Which biaxial strain in the (0001) plane brings the volume per atom of ScAl2N3 (P3m1) to 11.61 Å³? We accept anything within 0.03 Å³. To find out, we run AM05 in SIESTA. The catch is that runs exist for -1, 0, +1 and +2 % and for nothing in between.

The search begins at 0 %, which gives 11.77 Å³. The value came out too high. What we know is that stretching a crystal usually gives it more volume. So -1 % is the sensible next step. It gives 11.60 Å³.

That is close enough to the target. The search took two runs. For exactly 11.61 Å³, interpolation between the runs points to about -0.94 %.